We calculate the density of 12 crystals that contain indium one by one with rev-vdW-DF2 in VASP until one reaches 5.60 g/cm³ within 0.09 g/cm³.

Below, we list the mean atomic mass of each candidate, available before the search.

| candidate | mean atomic mass (u) |
|---|---|
| In2SnTe4 (R-3m) | 123 |
| MgIn2S4 (P6_3mc) | 55 |
| GaInSe2 (P-6m2) | 86 |
| InB2As3 (Fmm2) | 60 |
| InAgB2C2 (P-3m1) | 45 |
| In2PbTe2S2 (R3m) | 108 |
| InRh (CsCl type) | 109 |
| InSiTe3 (P-31m) | 105 |
| GaInSbBr (P3m1) | 97 |
| In2Te5 (Cmc2_1) | 124 |
| ScInSe3 (P3m1) | 79 |
| In2TeSe (P4/mmm) | 109 |

The choice follows a trend from earlier results for crystals that contain indium: where the mean atomic mass is higher, the density is mostly higher.

We start with ScInSe3, which gives 4.92 g/cm³. We are below the target and move to a higher mean atomic mass: GaInSbBr, at 97 u, yields 5.00 g/cm³. The result is too low, so we move to a crystal with a higher mean atomic mass: InSiTe3, with 105 u. It gives 5.60 g/cm³. This crystal is the one the search looks for, so it ends here.